**Finding the share of Br replaced by Cl at which CsLiBr2 (P4/nmm) reaches a target mean nearest-neighbour distance**

Question: at which share of Br replaced by Cl does the mean nearest-neighbour distance of CsLiBr2 (P4/nmm) reach 2.7086 Å, within 0.0060 Å? Calculations with PBE in VASP answer it. Runs are possible only at 0, 25, 50, 75 and 100 %.

The first run, at 25 %, gives 2.7958 Å. This exceeds the target, but one result cannot say which way to move. A second run at 75 % gives 2.7208 Å. The step moves toward the target but stops short, so we go further, to 100 %, and obtain 2.7062 Å. The result is close enough to the target of 2.7086 Å. The search stops here. By interpolation between the runs, exactly 2.7086 Å would lie near 95.9 %.